From a set of 10 crystals that contain germanium, a crystal with a maximum zone-centre phonon frequency without LO shift of 750 cm⁻¹, within 30 cm⁻¹, is to be found. For this, MACE-MPA-0 calculations in MACE 0.3.16 are carried out on one candidate after another. Earlier calculations provide the mean nearest-neighbour distance for every candidate. These values are given in the following table.

| candidate | structure | mean nearest-neighbour distance (Å) |
|---|---|---|
| HfTiGe2O6 | Fm-3m | 2.1310 |
| W2Mo2Si7Ge | Pm | 2.6009 |
| Sr3GeTe | P3m1 | 3.2924 |
| NiGe | Pnma | 2.3547 |
| SrGe4 | I4/mmm | 2.8037 |
| ScTaGe2O6 | Pmm2 | 1.9558 |
| Ge7Se5S2 | R-3m | 2.7882 |
| GeO2 | P3_221 | 1.7625 |
| Ge3Sn3As8 | R-3m | 2.6035 |
| ZrHfSiGe | Pm | 2.6238 |

Among crystals that contain germanium, earlier results indicate that a larger mean nearest-neighbour distance mostly goes with a lower maximum zone-centre phonon frequency without LO shift. The search uses this as a guide. For ZrHfSiGe, the first candidate, the result is 341 cm⁻¹. To bring the result up, a candidate with a smaller mean nearest-neighbour distance is needed. The next calculation is for ScTaGe2O6, with a mean nearest-neighbour distance of 1.9558 Å, and gives 765 cm⁻¹. This satisfies the tolerance, so the crystal is the one sought. The search required two runs in total.